Using PBE in the unnamed code, we search for the isotropic strain at which the volume per atom of CdSe (wurtzite) equals 32.0 Å³, give or take 0.1 Å³. Since calculations could be done at 0, +0.6, +1.2, +1.8, +2.4 and +3 % only, the question must be answered among these values.

The first run, at 0 %, gives 29.8 Å³.

With the value too low, the relevant fact is that a stretched lattice has more volume per atom. Accordingly the next run uses +0.6 %, giving 30.3 Å³.

Fitting a straight line to the last two runs puts the target at about +2.64 %. We take +2.4 %, as close as we can get, and find 31.9 Å³.

That is close enough to 32.0 Å³, and the search stops after three runs.